### Choice of the biaxial strain in the (0001) plane for a prescribed in-plane stress of TiHgB2O6 (R-3)

At which biaxial strain in the (0001) plane does TiHgB2O6 (R-3) attain an in-plane stress of 4.3 GPa (tolerance 0.4 GPa)? This is addressed with PBEsol calculations performed in GPAW 26.7.0. Calculations are available only at the following settings: -1.5, -0.75, +0.75 and +1.5 %.

The search starts at -0.75 %, giving -2.1 GPa. It is known that more stretching needs more tensile stress. As the value so far is too low, the search moves to +1.5 %, which gives 4.4 GPa. With this result inside the tolerance, the search concludes after two runs. By interpolation, the setting for a value of exactly 4.3 GPa is approximately +1.465 %.